Sought here is the pressure that gives SrSc2SnO6 (R32) a lattice parameter a of 5.576 Å within 0.005 Å. The values come from PBE in VASP. Sampling is restricted to 0, 4, 8 and 12 GPa, with nothing in between.

The search begins at 0 GPa, with a result of 5.682 Å.

The value so far is too high. Since pressure usually shortens the lattice parameters, the next run moves to 8 GPa, which gives 5.605 Å.

A straight line through the last two runs reaches the target at about 11.0 GPa. The nearest available setting, 12 GPa, gives 5.574 Å.

The target of 5.576 Å is met within the tolerance, and the search is complete after three runs.